Searching point defects in crystals that contain germanium for a target maximum gap near the Fermi level

Which of 11 point defects in crystals that contain germanium has a maximum gap near the Fermi level of 3.31 eV, within 0.10 eV? The maximum gap near the Fermi level is calculated for one candidate at a time. The calculations use PBEsol in VASP. For each candidate, the distance to the site's neighbours has already been calculated. The values are collected below.

\begin{tabular}{lrrr}
\hline
candidate & crystal structure & defect & mean distance to neighbours (Å) \\
\hline
Si2GeN4 & Cc & B-doped, cell of 28 atoms & 1.592 \\
Si7Ge & R3m & Ga-doped, cell of 32 atoms & 2.378 \\
Si3Ge3N8 & P-6 & 6.25\% O & 1.924 \\
Ge2SnN4 & R3m & Al-doped, cell of 28 atoms & 1.967 \\
ZnCu2GeSe4 & I-4 & Al-doped, cell of 32 atoms & 2.428 \\
ZnGeO3 & R3c & Al-doped, cell of 40 atoms & 1.906 \\
GeSnSb4Te8 & – & Bi-doped, sheet, cell of 28 atoms & 3.074 \\
BeCdGe2P4 & I-4 & Sn-doped, cell of 40 atoms & 2.515 \\
Si3GeO8 & C2/m & N-doped, cell of 36 atoms & 1.828 \\
HfGe2SnO8 & I-4 & 12.5\% F & 2.079 \\
Ge3Sn3N8 & C2 & Sb-doped, cell of 28 atoms & 2.038 \\
\hline
\end{tabular}

Earlier results cover point defects in crystals that contain germanium. In them, the maximum gap near the Fermi level is mostly smaller where the distance to the site's neighbours is larger. This helps decide which candidate to try. Start with Sb-doped Ge3Sn3N8. The calculation gives 0.22 eV. The result is below the target. A crystal with a smaller distance to the site's neighbours is needed. B-doped Si2GeN4 has a distance to the site's neighbours of 1.592 Å, and it gives 3.29 eV. That is close enough to 3.31 eV. So this crystal is the answer. It took two runs.